Target: a minimum direct gap of 2.348 eV for SbO2 (C2/c), within 0.004 eV. Setting varied: strain along [100] under uniaxial stress. Method: AM05 in VASP. The structures used here come from an earlier relaxation with PBEsol. The data set covers -3, -1.5, 0, +1.5 and +3 % and no other settings.

We start at +1.5 %. This gives 2.277 eV. This is too low. One run does not show which way to go, so a second run is made at −1.5 %. It gives 2.347 eV. This is close enough to 2.348 eV. The search is complete.